Question: which of 11 crystals of three elements reaches an effective hole mass of 1.515 mₑ, within 0.050 mₑ? Candidates are taken one by one and calculated with LDA in CP2K. The crystal structures were relaxed beforehand with r2SCAN, a different method from the one used for these values. Earlier calculations give the following values of band gap for the candidates.

```
candidate   structure  band gap (eV)
Ga5InP6          P3m1           0.74
MnSeO4           Cmcm           0.46
Ga2CdO4        spinel           1.62
Ga3InN4            Cm           0.90
Al4As3P           R3m           1.43
BiIO             Pnma           1.71
GaAlN2             Cm           2.95
GaIn5P6         P-4m2           0.42
Cd2SeS     I2_12_12_1           0.48
Al3GaSb4           Cc           0.67
ZrTiO4           Pmmm           1.77
```

Among crystals of three elements, a larger band gap has mostly gone with a larger effective hole mass in earlier results. The search uses this to pick candidates.

The first candidate is Cd2SeS, with an effective hole mass of 0.149 mₑ. Below the target. Next is ZrTiO4, with a band gap of 1.77 eV, which is larger. The calculation gives 2.200 mₑ. From the last two results, a straight line meets the target at a band gap of roughly 1.34 eV. Among those left, Al4As3P is nearest with 1.43 eV, and its result is 0.269 mₑ. The linear estimate from the last two results is a band gap of about 1.65 eV. The closest remaining candidate is Ga2CdO4 (1.62 eV). It gives 1.492 mₑ. Since this lies within the tolerance, the search ends with this crystal.